We want a crystal with a density of 5.215 g/cm³, to within 0.200 g/cm³, from a list of 12 crystals of space group P6_3mc that contain carbon. The calculations, with r2SCAN in VASP 6.6.1, go one candidate at a time.

We already know the mean atomic mass of all candidates. The table lists it.

| candidate | mean atomic mass (u) |
|---|---|
| WSiC2 | 58.99 |
| CuCSN | 30.41 |
| HfSiC2 | 57.65 |
| AuCSN | 63.76 |
| CuTeCN | 54.29 |
| GeC | 42.32 |
| Si2SnC3 | 35.15 |
| CrRuCN | 44.77 |
| AgCSN | 41.49 |
| TiRuCN | 43.74 |
| SiPbC2 | 64.83 |
| NbSbC2 | 59.67 |

The choice of candidates is guided by what earlier results show for crystals of space group P6_3mc that contain carbon: a higher mean atomic mass usually comes with a higher density. The calculation for CuTeCN, the first candidate, gives 3.876 g/cm³. Too low, so we move to a higher mean atomic mass. The choice is AuCSN, whose mean atomic mass is 63.76 u, and its result is 5.025 g/cm³. The target of 5.215 g/cm³ has now been reached closely enough, and this crystal ends the search after two runs.